We search for the strain along [1-100] under uniaxial stress that brings the mean nearest-neighbour distance of BaSrZrHfO6 (R-3m) to 2.2511 Å ± 0.0004 Å, using PET-MAD-S 1.6 in UPET. Only -2, -1, 0, +1 and +2 % can be used as settings for the runs.

A first calculation at +2 % returns 2.2522 Å. The value so far is too high. Since stretching a crystal usually moves its atoms apart, the next run uses 0 %, which gives 2.2503 Å.

By a linear estimate, the target lies at about +0.8 %. The next run uses +1 %, the nearest available, and gives 2.2512 Å. This is within the tolerance, so the search ends after three runs.